Among 12 films with (11-20) faces, the task is to find one with a surface energy of 2.261 J/m², within 0.100 J/m². The surface energy is calculated with PBEsol in the unnamed code, one candidate at a time. From earlier calculations, the mean nearest-neighbour distance is already known for each candidate. The values are as follows.

| candidate | crystal structure | film | mean nearest-neighbour distance (Å) |
|---|---|---|---|
| ThLuAl6(11-20) | P-6m2 | 6.3 Å | 2.80 |
| Hf2CoCuGe2(11-20) | R3m | 6.2 Å | 2.44 |
| Pb5TeSeS3(11-20) | R3m | 8.6 Å | 2.78 |
| FeCo2Ni4(11-20) | R-3m | 3.7 Å | 2.32 |
| TaNbC(11-20) | P3m1 | 9.3 Å | 2.12 |
| WSiC2(11-20) | P3m1 | 4.6 Å | 1.88 |
| ZnHg4Te4Se(11-20) | R3m | 4.5 Å | 2.64 |
| AlInAsP(11-20) | R3m | 16.3 Å | 2.44 |
| ZnCdTe2(11-20) | P3m1 | 11.0 Å | 2.65 |
| GaN(11-20) | wurtzite | 8.0 Å | 1.89 |
| Mn2NiAuSb2(11-20) | R3m | 8.6 Å | 2.50 |
| NbS(11-20) | NiAs type | 4.9 Å | 2.42 |

Among films with (11-20) faces, a larger mean nearest-neighbour distance has mostly gone together with a lower surface energy in earlier results, and the search uses this to choose the next candidate. First, AlInAsP(11-20) is calculated, giving 0.619 J/m². The result is below the target. We therefore move to a crystal with a smaller mean nearest-neighbour distance, namely GaN(11-20) (1.89 Å), which gives 1.879 J/m². Since the value is too low, the next choice is WSiC2(11-20), with a smaller mean nearest-neighbour distance of 1.88 Å. The result is 2.270 J/m². This is the crystal the search was looking for.